Using r2SCAN in VASP, we search for the share of Al replaced by Zn that gives Al4AsP3 (Pm) a maximum gap near the Fermi level of 1.79 eV, within a tolerance of 0.02 eV. Calculations can be done at 0, 6.25, 12.5 and 25 % and at no other settings.

At 0 %, the first result is 2.10 eV. We started at the edge of the range and landed too high. From here the search can only go one way, so we try 12.5 %. This gives 1.94 eV. Going by a straight line through the two latest runs, the target sits at about 24.2 %. We run at 25 % and obtain 1.78 eV. This lands close enough to 1.79 eV, and we stop.